### Finding the pressure that gives RuC3Br2O3 (C2/m) the wanted lattice parameter b

The goal is a lattice parameter b of 6.846 Å, within 0.030 Å, for RuC3Br2O3 (C2/m). The setting to adjust is the pressure, and each run uses r2SCAN+D3(BJ)-ATM in the unnamed code. For this exercise, the available settings are limited to 0, 2, 4 and 8 GPa.

A first calculation at 0 GPa yields 7.419 Å. So far the result is too high, and it is known that pressure usually shortens the lattice parameters. The search therefore continues with 2 GPa and obtains 7.162 Å. From a linear estimate based on the last two runs, the target lies near 4.5 GPa. The closest setting we can use is 4 GPa, giving 7.034 Å. Taking a straight line through the last two points, the target falls at about 6.9 GPa. Running at the nearest setting, 8 GPa, gives 6.861 Å. The target of 6.846 Å is now met within the tolerance, and the search is complete.